The task is to find the biaxial strain in the (0001) plane at which MoS2 (P6_3/mmc) has an effective electron mass of 0.55 mₑ, within 0.01 mₑ. I use LDA in CP2K for the calculations. Keep in mind that the calculations cover just -3, -2, -1 and 0 %. Values in between were not computed.

I start at −3 % and get 0.45 mₑ. Too low on the first run, at a setting that cannot be pushed further: so the remaining candidates all lie on one side. The next run uses −2 % and gives 0.48 mₑ. By a straight line through the two most recent points, the target lies at about +0.3 %. At 0 %, the closest setting I can use, I get 0.55 mₑ. This is within the tolerance of the target, so I stop here after three runs.